### Screening crystals of space group Imm2 that contain tellurium for a target density

Which of 8 crystals of space group Imm2 that contain tellurium has a density of 7.8 g/cm³, to within 0.1 g/cm³? The density is calculated with PET-OMAD-S in UPET, one candidate at a time. The mean atomic mass of each candidate is already known and is given in the table below.

```
candidate	mean atomic mass (u)
Au2SnTe3	149
GeBi2Te2S2	116
InSbTe2Se	114
Mg4Cd4Te3SeS4	71
Cd2PbTe2Se	128
Zn2PbTe2Se	112
BiAs3Te4Se2	110
Hg2PbTe2Se	157
```

Among crystals of space group Imm2 that contain tellurium, a higher mean atomic mass has mostly gone with a higher density in earlier results, and this guides which candidate to try.

We begin with GeBi2Te2S2, and its density is found to be 6.7 g/cm³. Too low, so a higher mean atomic mass is wanted. We take Au2SnTe3 (149 u), which yields 7.7 g/cm³. This is the crystal that meets the target of 7.8 g/cm³, and we stop after two runs.